Exercise: adjusting the pressure to set the mean nearest-neighbour distance of SrCaRu2O6 (I-42m)

We look for the pressure that brings the mean nearest-neighbour distance of SrCaRu2O6 (I-42m) to 2.040 Å, with a tolerance of 0.002 Å, using PBEsol calculations in Quantum ESPRESSO. The set of available settings is limited to 0, 4, 8 and 12 GPa.

The first calculation is made at 0 GPa and gives 2.067 Å. The value so far is too high. Since pressure usually brings the atoms closer together, the next setting should be 4 GPa, which gives 2.053 Å. A linear estimate from the last two runs puts the target at about 7.7 GPa. The nearest setting we can use is 8 GPa, giving 2.040 Å. As this falls within the tolerance, we stop the search, having made three runs in total.

Below is a summary of all the runs, kept in the order in which they were made.

| pressure (GPa) | mean nearest-neighbour distance (Å) |
|---|---|
| 0 | 2.067 |
| 4 | 2.053 |
| 8 | 2.040 |